The task is to find the pressure at which Bi (R-3m) has a density of 10.1 g/cm³, within 0.1 g/cm³. The runs use r2SCAN in VASP. Runs can be done only at 0, 1, 2 and 4 GPa.

A first calculation at 0 GPa yields 9.5 g/cm³. Next step: 2 GPa, chosen because the value is too low and pressure raises the density. This run gives 10.1 g/cm³. Since this lies within the tolerance of the target value, no further runs are needed.